## Finding the biaxial strain in the (001) plane that gives TiTaAl4Co6 (Pmm2) a chosen density

Here the biaxial strain in the (001) plane serves as the setting to be tuned. The goal is a density of 7.688 g/cm³ for TiTaAl4Co6 (Pmm2), within 0.004 g/cm³, as calculated with PET-OMat-S in UPET. Only the settings -1.5, -1, -0.5 and 0 % are accessible in the calculations.

The initial setting is 0 %. It gives 7.659 g/cm³. The last result was too low. The correction follows from the fact that stretching a crystal usually lowers its density. The next run was made at −1 %. This gave 7.714 g/cm³.

Drawing a straight line through the last two points places the target near −0.53 %. At −0.5 %, the nearest setting, the result is 7.686 g/cm³. The search is complete after three runs. At −0.5 %, the value is 7.686 g/cm³.